The question is which of 14 crystals that contain zinc has a band gap of 1.833 eV, within 0.100 eV. I calculate the band gap with r2SCAN in VASP, one candidate at a time. The table below lists the mean nearest-neighbour distance of each candidate from earlier calculations.

| candidate | structure | mean nearest-neighbour distance (Å) |
|---|---|---|
| ZnBeGeSnP4 | I-4 | 2.2853 |
| ScZn4AlO7 | P6_3/mmc | 1.9504 |
| ZnSnP2 | I-42d | 2.4143 |
| ZnCd2HgSe2S2 | Aem2 | 2.4878 |
| ZnSnAsP | I2_12_12_1 | 2.4423 |
| CeZnCuO4 | I4mm | 2.0344 |
| ZnCd3Se4 | Pmc2_1 | 2.5543 |
| Mg2ZnCdSe4 | C2/m | 2.7178 |
| MgZn4S5 | R3m | 2.3416 |
| ZnCdHg4Te3Se3 | Cm | 2.6704 |
| ZnAg3 | Cu3Au type | 2.8587 |
| MgZn3CdSe5 | Imm2 | 2.4930 |
| MgZnO2 | P-6m2 | 2.0044 |
| Zn3HgTe2Se2 | Cm | 2.5633 |

Earlier results for crystals that contain zinc show that those with a larger mean nearest-neighbour distance mostly have a smaller band gap. This relation guides the choice among the candidates.

The first calculation, for ZnCdHg4Te3Se3, gives a band gap of 0.000 eV. Since the result is below the target, I picked a crystal with a smaller mean nearest-neighbour distance: CeZnCuO4, at 2.0344 Å. It gives 0.000 eV. Below the target, so next comes ScZn4AlO7, whose mean nearest-neighbour distance is smaller at 1.9504 Å. It gives 2.396 eV. A straight line through the last two results puts the target at a mean nearest-neighbour distance of about 1.9701 Å. Of the remaining candidates, MgZnO2 comes nearest (2.0044 Å), and it gives 1.786 eV. This crystal meets the criterion, so I stopped after four runs.